Which of 11 crystals of three elements has a minimum direct gap of 1.786 eV, within 0.060 eV? The minimum direct gap is calculated with PBE+D2 in Quantum ESPRESSO, one candidate at a time. Before the property calculations, each structure was relaxed with PBE+D3(BJ). The mean atomic mass of each candidate is known in advance:

| candidate | mean atomic mass (u) |
|---|---|
| GaInSe2 (P3m1) | 86 |
| ZnSnO2 (P4mm) | 54 |
| Sb2Te2Se (R-3m) | 116 |
| MgIn2Se4 (R-3m) | 81 |
| GaInS2 (R3m) | 62 |
| ZrBrN (Pmmn) | 62 |
| ZnCd3Se4 (I-42m) | 90 |
| Al4Se3S (P3m1) | 47 |
| In4Se3S (P3m1) | 91 |
| SbSI (Pnma) | 94 |
| MgSnO2 (P4mm) | 44 |

Earlier results for crystals of three elements show that those with a higher mean atomic mass mostly have a smaller minimum direct gap. This guides the choice of candidates.

1. The search begins with MgSnO2, which gives 1.949 eV.
2. To bring the value down, Al4Se3S is chosen for its higher mean atomic mass of 47 u. It yields 2.192 eV.
3. Against expectation, Al4Se3S moves the result away from the target. The mean atomic mass is therefore not the only factor, and further candidates follow. Since the value is above the target, the next candidate has a higher mean atomic mass: GaInS2 at 62 u, giving 0.928 eV.
4. Linear estimate from the last two results: a mean atomic mass of about 52 u. Nearest remaining candidate: ZnSnO2 (54 u). Result: 1.805 eV.

This crystal fits the requirement within the tolerance, which completes the search after four runs.